## Selecting crystals that contain palladium by maximum atomic spin moment

The search looks among 12 crystals that contain palladium for one with a maximum atomic spin moment of 2.715 μB ± 0.100 μB. Candidates are calculated one by one with PBE in FLEUR.

The candidates and their densities of states near the Fermi level, as obtained in earlier calculations, are as follows.

| candidate | structure | DOS within 0.2 eV of the Fermi level (states/eV per atom) |
|---|---|---|
| Ni2Pd | Immm | 1.67 |
| Mn5Pd3Pt2 | P2/m | 0.41 |
| MnFe3Pd2Pt2 | P4mm | 0.68 |
| Fe3Pd2 | I4/mmm | 0.69 |
| FePd | CsCl type | 1.40 |
| Mn2CoPd | P4/mmm | 0.47 |
| CrPd3 | R-3m | 1.22 |
| FeCoPd | I4mm | 0.89 |
| Fe2Co3Pd3 | P-4m2 | 0.76 |
| NiPd | NiAs type | 1.82 |
| MnFePd6 | Fm-3m | 0.81 |
| CoPd2Pt | Cm | 1.12 |

Earlier results show a trend for crystals that contain palladium. Those whose density of states near the Fermi level is higher mostly have a smaller maximum atomic spin moment, and this guides the selection. The search begins with NiPd, which gives 0.848 μB. Too low. Next is CoPd2Pt, whose density of states near the Fermi level is lower at 1.12 states/eV per atom. Result: 2.128 μB. From a straight line through the last two points, the target lies at a density of states near the Fermi level of about 0.80 states/eV per atom, so MnFePd6, the nearest remaining candidate at 0.81 states/eV per atom, is next and gives 3.861 μB. The last two results, on a straight line, place the target near a density of states near the Fermi level of 1.01 states/eV per atom. We take FeCoPd, the closest of the rest at 0.89 states/eV per atom, and obtain 2.892 μB. With four runs completed, the results and the guiding rule narrow the density of states near the Fermi level of the wanted crystal to the range from 0.89 states/eV per atom to 1.12 states/eV per atom. The candidate list contains no untried crystal in this range, so the search ends here. The nearest result was 2.892 μB, for FeCoPd.